### Screening crystals of space group P4/mmm that contain fluorine for a target elastic constant C44

Using UPET with PET-MAD-S 1.6, I determine which of 12 crystals of space group P4/mmm that contain fluorine has an elastic constant C44 of 32 GPa, to within 1 GPa, by calculating one candidate after another. The table below lists the volume per atom of each candidate, taken from earlier calculations.

```
candidate  volume per atom (Å³)
Rb2ClF                     30.5
Rb2CuBiF6                  18.3
CsAgClF                    29.7
HfTeF2                     24.0
YH2F                       19.6
CuSnPF                     17.4
CsWN2F                     14.4
CsAgF2                     21.2
CsKF2                      23.7
GaH2F                      11.3
BaSrF4                     18.0
TaNbS2F4                   19.4
```

For crystals of space group P4/mmm that contain fluorine, earlier results show the volume per atom and the elastic constant C44 mostly moving in opposite directions: a larger volume per atom, a lower elastic constant C44. I choose the candidates with this in mind.

For the first candidate, Rb2ClF, the result is 8 GPa. The value is below the target. I move to HfTeF2, whose volume per atom is smaller (24.0 Å³), and obtain 22 GPa. Linear estimate from the last two results: the target at a volume per atom near 19.4 Å³. The closest remaining candidate is TaNbS2F4, with 19.4 Å³, and it yields 25 GPa. With the result below the target, I go to a smaller volume per atom and calculate BaSrF4 (18.0 Å³). It gives 32 GPa. That matches the target of 32 GPa within the tolerance, and I stop after four runs.